# Search for a maximum zone-centre phonon frequency without LO shift target among crystals of space group Amm2

Problem: which of 12 crystals of space group Amm2 has a maximum zone-centre phonon frequency without LO shift of 1202 cm⁻¹ within 20 cm⁻¹? The maximum zone-centre phonon frequency without LO shift is calculated one candidate at a time with CHGNet 0.3.0 in the chgnet package. Earlier calculations give the following values of mean nearest-neighbour distance for the candidates.

| candidate | mean nearest-neighbour distance (Å) |
|---|---|
| Si3Ge4Sn | 2.46 |
| NbWO5 | 1.93 |
| Si5Ge3 | 2.39 |
| LiHf2FeO6 | 1.96 |
| TaVP2O10 | 1.65 |
| Ba2NbFeO6 | 2.16 |
| CaVSeO2 | 2.17 |
| Mg2CrSeO8 | 1.73 |
| RuWO5 | 1.91 |
| LiTiWO5 | 1.89 |
| WMoO5 | 1.92 |
| LaLu2AlO6 | 2.11 |

The choice is guided by earlier results for crystals of space group Amm2, in which a larger mean nearest-neighbour distance was mostly accompanied by a lower maximum zone-centre phonon frequency without LO shift. Starting with LiHf2FeO6, the calculated maximum zone-centre phonon frequency without LO shift is 841 cm⁻¹. Too low. Next: TaVP2O10, with a smaller mean nearest-neighbour distance (1.65 Å). Result: 1212 cm⁻¹. The tolerance is met, and this crystal is the one looked for. The search took two runs.